## Volume per atom of NiBr2 (R-3m) as a function of biaxial strain in the (0001) plane

The task is to find the biaxial strain in the (0001) plane at which NiBr2 (R-3m) has a volume per atom of 24.2 Å³, within 0.1 Å³. The runs use r2SCAN+rVV10 in VASP. Runs can be made only at 0, +0.8, +1.6 and +2.4 %. Settings in between cannot be run.

First run: 0 %, giving 23.4 Å³.

Because stretching a crystal usually gives it more volume and the current value is too low, the next setting to try is +1.6 %. This yields 23.9 Å³.

The last two runs define a straight line. It hits the target near +2.56 %. The run at +2.4 %, the nearest setting, gives 24.2 Å³.

The tolerance is met. The search stops here.